The aim is the biaxial strain in the (0001) plane that brings the band gap of CuScO2 (P6_3/mmc) to 3.424 eV within 0.010 eV. The calculations use G0W0@PBE in VASP 6.6.1. Structural relaxation had been carried out with PBEsol before the present calculations. Calculations are available only at -3, -2, -1 and 0 %.

We begin at 0 %, which gives 3.530 eV. The first run sat at the edge of the available settings and exceeded the target. The search therefore moved inward to -1 %, where the result was 3.500 eV.

From the last two runs, a linear estimate puts the target at about -3.5 %. The closest available setting is -3 %, which gives 3.395 eV. A straight line through the two most recent points meets the target near -2.4 %. The run at -2 %, the nearest possible setting, yields 3.448 eV. Although 3.424 eV falls between the results for the adjacent settings -3 % and -2 %, neither lies within the tolerance. The closest result is 3.448 eV, from -2 %. A linear estimate between the two places the target at about -2.5 %.